### Adjusting strain along [100] under uniaxial stress to obtain a given band gap for MgSiO3 (P2_1/c)

I want to find the strain along [100] under uniaxial stress at which MgSiO3 (P2_1/c) has a band gap of 4.561 eV, within 0.009 eV. For this, I run PBEsol calculations in the unnamed code. My calculations are restricted to the settings 0, +1.2, +2.4 and +3.6 %, so I cannot evaluate any value in between.

The first run, at 0 %, gives 4.678 eV. I began at the extreme setting of the range. That result was above the target, which leaves only the settings on one side. With +1.2 % I get 4.621 eV.

Drawing a straight line through the last two runs puts the target at roughly +2.5 %. I take +2.4 %, the nearest available, and get 4.558 eV. With this the target is met, and I close the search after three runs.